The question is simple: for which strain along [100] under uniaxial stress does the mean nearest-neighbour distance of Mn2FeSnC (P4/mmm) come to 2.1016 Å, within a margin of 0.0004 Å? Calculations with CHGNet 0.3.0 in the chgnet package supply the answer. Any answer has to come from a short list, since runs are available at -1.5, 0, +1.5 and +3 % and nowhere in between.

The first run, at 0 %, gives 2.1073 Å.

Because stretching a crystal usually moves its atoms apart, a value that is too high points towards -1.5 %. Running that setting yields 2.1017 Å. This falls within the tolerance of the target, and the search ends after two runs.